For Ge4Te3S (single layer), the electron affinity depends on the biaxial strain in its plane. The aim is an electron affinity of 3.655 eV, within 0.007 eV. We calculate it with PBE in CP2K. The choice of setting is limited. A run can be made at 0, +0.8, +1.6 and +2.4 % only.

A first calculation at 0 % yields 3.635 eV. The value from the first run is too low. That run used the outermost setting, so nothing lies further in that direction. We therefore turn to +0.8 %, and obtain 3.670 eV. The settings 0 % and +0.8 % are neighbours, and the target of 3.655 eV lies between their results. Neither result is within the tolerance. The closest is +0.8 %, with 3.670 eV. A straight line between the two results reaches the target at about +0.46 %.